## On the share of W replaced by Nb at which WSe2 (sheet) attains a prescribed maximum gap near the Fermi level

The question is at which share of W replaced by Nb the maximum gap near the Fermi level of WSe2 (sheet) reaches 1.640 eV, to within 0.002 eV. Calculations with the unnamed code at the LDA level are used to answer it. Calculations are, however, available only at 0, 6.25, 11.11 and 25 %, so the answer must be drawn from these settings alone.

Starting at 11.11 %, one obtains 1.634 eV. To learn how the value responds, a second calculation is carried out at 6.25 %, the first having come out too low. It yields 1.639 eV. The target of 1.640 eV is thereby met to within the tolerance, and the search stops here.